Which of 13 crystals of space group R32 has a minimum direct gap of 4.65 eV, within 0.10 eV? To answer this, candidates are calculated one after another using LDA in SIESTA 5.4.2. Prior to these calculations, all structures had been relaxed using r2SCAN.

Each candidate's mean atomic mass is known beforehand and is given in the table below.

| candidate | mean atomic mass (u) |
|---|---|
| BaZrAl2O6 | 37.9 |
| SrAl2B2O7 | 22.9 |
| MgHfAl2O6 | 35.3 |
| MgAl2SnO6 | 29.3 |
| MgZrAl2O6 | 26.5 |
| ZrAl2PbO6 | 44.8 |
| CaHfAl2O6 | 36.9 |
| Al2PbB2O7 | 32.9 |
| BaAl2B2O7 | 27.1 |
| ZrIn2PbO6 | 62.4 |
| Ca3BBr3N2 | 44.3 |
| Sc2ZrPbO6 | 48.4 |
| SrHfAl2O6 | 41.6 |

Previous results show a tendency, within crystals of space group R32, for a higher mean atomic mass to go with a smaller minimum direct gap. This informs the order in which candidates are examined.

First to be calculated is BaZrAl2O6, with a minimum direct gap of 3.04 eV.

Since the result is below the target, MgZrAl2O6 is chosen next for its lower mean atomic mass of 26.5 u. Its result is 3.74 eV.

This is too low, so a crystal with a lower mean atomic mass comes next: SrAl2B2O7, whose mean atomic mass is 22.9 u. It gives 4.60 eV.

That matches the target of 4.65 eV to within tolerance, so this crystal is the one sought, found after three runs.